Among 13 crystals that contain antimony, a crystal with a shear modulus of 116.9 GPa (tolerance 3.0 GPa) is sought. Each candidate is calculated separately with PBE in the unnamed code.

The formation energy of each candidate, known from earlier calculations, is listed below.

```
candidate       structure  formation energy (eV/atom)
K2TaSbO6           P4/mmm                     −2.0564
Al3In3Sb2AsP3        Pmm2                     −0.2761
NaLi3Nb2Sb2O12         R3                     −2.0502
LaAgBiSb           P4/nmm                     −0.6943
ZnCdSb4              F222                      0.0051
GaAlSb2              C2/m                      0.0307
Ga7Sb3As3P             P1                     −0.2538
LiSbS3                R3c                     −0.3560
GaAlSb2               R3m                     −0.1678
Al2GaSb2As           Imm2                     −0.2342
TaSbP4O10              Pc                     −1.6675
In4SbP3              P3m1                     −0.1625
ScPb2SbO6          P4/mmm                     −1.7737
```

Among crystals that contain antimony, a higher formation energy has mostly gone with a lower shear modulus in earlier results. The next candidate is chosen on this basis. Starting with GaAlSb2 (R3m), the calculation yields a shear modulus of 29.0 GPa. The value is too low. K2TaSbO6, with its lower formation energy of −2.0564 eV/atom, is calculated next and yields 117.0 GPa. The value lies within the tolerance around the target of 116.9 GPa, so this crystal is the one sought.